**Tuning the density of CoCuTe3 (C2/m) through the biaxial strain in the (001) plane**

For CoCuTe3 (C2/m), we look for the biaxial strain in the (001) plane that brings the density to 7.74 g/cm³, allowing a deviation of 0.01 g/cm³, and we do so by running rev-vdW-DF2 calculations in VASP 6.6.1. We should keep in mind that runs are possible only at -2, -1, 0, +1 and +2 %.

Our first run is made at 0 % and returns 7.62 g/cm³. So far the result is too low. Physics tells us that stretching a crystal usually lowers its density, and following that hint we move to −2 %, where the value comes out at 7.74 g/cm³. Since this is within the tolerance of the target, the search ends at this point.